# Screening crystals of three elements by their elastic constant C13

Our goal is an elastic constant C13 of 45 GPa, within 3 GPa, and the candidates are 10 crystals of three elements. Each is calculated separately with MACE-MPA-0+D3(BJ) using MACE.

The volume per atom of every candidate is already known from earlier calculations, as the following table shows.

```
candidate	structure	volume per atom (Å³)
Al3Ga5Se8	P3m1	24.7
SrCa2Te3	P-3m1	32.8
TiPtS4	P3m1	19.1
LiGaSe2	I-42d	22.8
ZrSiS	P4/nmm	16.3
ZrHf3O8	R-3m	10.9
Ta2W2O11	R-3m	16.4
Ga4InP5	R3m	21.4
Al4GaAs5	I-4	22.8
Al3GaSe6	R3	20.4
```

The choice of candidates is guided by what earlier results show for crystals of three elements, namely that those with a larger volume per atom mostly have a lower elastic constant C13.

1. Taking LiGaSe2 first, we obtain 37 GPa.
2. The result falls short of the target. We therefore choose Ga4InP5, with its smaller volume per atom of 21.4 Å³, and the calculation gives 47 GPa.

This is within the tolerance around the target of 45 GPa, so the crystal sought has been found.